Search over biaxial strain in the (0001) plane for a set in-plane stress of LuYO3 (P3m1)

The question is which biaxial strain in the (0001) plane brings the in-plane stress of LuYO3 (P3m1) to -4.43 GPa, within 0.90 GPa. Calculations with PBE in CP2K 2026.2 answer it. Runs are possible only at -3, -1.5, +1.5 and +3 %.

At +1.5 %, the first result is 4.04 GPa. So far the result is too high. Since more stretching needs more tensile stress, the next setting is -1.5 %. It gave -4.64 GPa. This is close enough to -4.43 GPa. The search is complete.